At which strain along [1-100] under uniaxial stress does the density of SiC (wurtzite) come to 3.230 g/cm³, within 0.004 g/cm³? This is determined below with PBEsol+D3 in SIESTA. The settings considered here are restricted to -1.2, 0, +1.2 and +2.4 %.

A first calculation at 0 % gives 3.203 g/cm³.

It is known that stretching a crystal usually lowers its density. With the current value too low, the calculation was therefore repeated at -1.2 %, which yielded 3.231 g/cm³. The target is thus reached within the tolerance, and the search was completed after two runs.